# Finding the share of Si replaced by Ge that gives Si3N4 (P6_3/m) a target density

The question is which share of Si replaced by Ge brings the density of Si3N4 (P6_3/m) to 4.17 g/cm³ within 0.07 g/cm³. I calculate this with r2SCAN in the unnamed code. My calculations cover 0, 33.3, 50, 83.3 and 100 % and nothing else.

The run at 50 % comes first and gives 4.34 g/cm³.

Too high so far. Since a single run does not fix the direction, I run at 33.3 % as well and get 3.98 g/cm³. I could not find a setting within the tolerance. 33.3 % and 50 % are adjacent settings whose results bracket 4.17 g/cm³, yet both miss it. 50 % comes closest, at 4.34 g/cm³. Interpolating linearly between them puts the target at about 42 %.